Sought here is a crystal among 11 crystals of space group I-4m2 with an electronic permittivity of 5.5, within 0.2. Values come from PBEsol in VASP, one candidate at a time. Earlier calculations give the band gap of each candidate:

```
candidate,band gap (eV)
MgZn2Se2S,1.8
YGa2N3,1.1
Mg4CdS5,2.6
HfSi2GeO8,1.6
Y2VPO8,3.0
AlGa2AsP2,1.3
LaNbSi2O8,2.4
Li2MgZrO4,3.1
NbVBi2O8,2.6
LuYV2O8,2.9
Si2SnC3,1.0
```

For crystals of space group I-4m2, a larger band gap has mostly gone with a lower electronic permittivity in earlier results. The choice is guided by that.

A first calculation, for Li2MgZrO4, returns 4.0. Below target, so the search moves to a smaller band gap: NbVBi2O8 at 2.6 eV gives 5.5. That matches the target of 5.5, so this is the crystal the search was looking for. Total: two runs.